At which pressure does SrSnS3 (R3m) reach a minimum direct gap of 0.69 eV, within 0.01 eV? We settle this with rev-vdW-DF2 calculations done in CP2K 2026.2. We can run the calculation at 0, 1.5, 3, 4.5 and 6 GPa, but not at settings between these values.

A first run at 0 GPa yields 0.57 eV.

The first run already used the setting at the end of the range, and its value came out too low. Only settings on one side remain, so the next run used 3 GPa, which gave 0.69 eV.

That result falls inside the tolerance, and the search ends after two runs.